We look for a volume per atom of 25.63 Å³, within 0.80 Å³, among 16 crystals of three elements. Each candidate is calculated separately. The method is r2SCAN+D4, the program VASP 6.6.1. For each candidate we already know the mean atomic mass:

<table>
<tr><th>candidate</th><th>structure</th><th>mean atomic mass (u)</th></tr>
<tr><td>BaMgO2</td><td>P4/mmm</td><td>48.41</td></tr>
<tr><td>Sb2TeS2</td><td>R3m</td><td>87.05</td></tr>
<tr><td>Ga2PN</td><td>P-4m2</td><td>46.11</td></tr>
<tr><td>Ga2AsN</td><td>P-4m2</td><td>57.09</td></tr>
<tr><td>Cd2HgS3</td><td>P3m1</td><td>86.93</td></tr>
<tr><td>Al4AsN3</td><td>Cm</td><td>28.11</td></tr>
<tr><td>GaIn3Te4</td><td>P3m1</td><td>115.57</td></tr>
<tr><td>MgH2O2</td><td>P-3m1</td><td>11.66</td></tr>
<tr><td>In4Se3S</td><td>P3m1</td><td>91.03</td></tr>
<tr><td>In2SbP</td><td>P3m1</td><td>95.59</td></tr>
<tr><td>LaZnSi</td><td>P6_3/mmc</td><td>77.46</td></tr>
<tr><td>Ga2InAs3</td><td>P6_3mc</td><td>79.84</td></tr>
<tr><td>Bi2Te2S</td><td>R-3m</td><td>141.04</td></tr>
<tr><td>Hg4Te3Se</td><td>R3m</td><td>158.02</td></tr>
<tr><td>KCaF3</td><td>cubic perovskite</td><td>27.23</td></tr>
<tr><td>ZnCdSe2</td><td>P3m1</td><td>83.93</td></tr>
</table>

For crystals of three elements, earlier results link mean atomic mass and volume per atom. Where the mean atomic mass is higher, the volume per atom is mostly larger too. This helps us pick candidates. Our first choice is Bi2Te2S. The calculated volume per atom is 32.11 Å³. The result is too high. A crystal with a lower mean atomic mass should help. We choose GaIn3Te4, at 115.57 u, and get 34.83 Å³. This goes against our guide. The result for GaIn3Te4 is further from the target. Clearly the mean atomic mass does not decide everything. The search goes on. To bring the value down toward the target, we move to a lower mean atomic mass with LaZnSi, whose mean atomic mass is 77.46 u. Its result is 22.31 Å³. The straight line through the last two results reaches the target at a mean atomic mass of about 87.57 u, and Sb2TeS2 (87.05 u) is closest among those left. It gives 26.96 Å³. A linear estimate through the two most recent results gives a mean atomic mass of about 84.31 u. Of the candidates still available, ZnCdSe2 lies nearest at 83.93 u, and its result is 25.48 Å³. This crystal meets the target of 25.63 Å³. The search ends after five runs.